The density of crystals of space group P6_3/mmc: a screening

We search 13 crystals of space group P6_3/mmc for one whose density equals 8.58 g/cm³ within 0.50 g/cm³. Each candidate in turn gets a calculation with PBE in VASP 6.6.1.

We start from the mean atomic mass of each candidate, which the table gives:

| candidate | mean atomic mass (u) |
|---|---|
| SnP2 | 60.22 |
| TiS2 | 37.33 |
| IrRu4 | 119.30 |
| MoSn3 | 113.02 |
| Fe3Co2 | 57.08 |
| FePt | 125.46 |
| CsB3 | 41.34 |
| VAgCl3 | 53.03 |
| GaTlS3 | 74.06 |
| CaScBe2 | 25.76 |
| SiN2 | 18.70 |
| Ir2Ru3 | 137.53 |
| SnC2 | 47.58 |

Among crystals of space group P6_3/mmc, a higher mean atomic mass mostly goes with a higher density, as earlier results show. The search uses this to choose its candidates.

1. We begin with GaTlS3 and obtain 5.51 g/cm³.
2. The value falls short, so the search moves to a higher mean atomic mass. MoSn3, at 113.02 u, returns 8.42 g/cm³.

So the search ends here, with the crystal it looks for.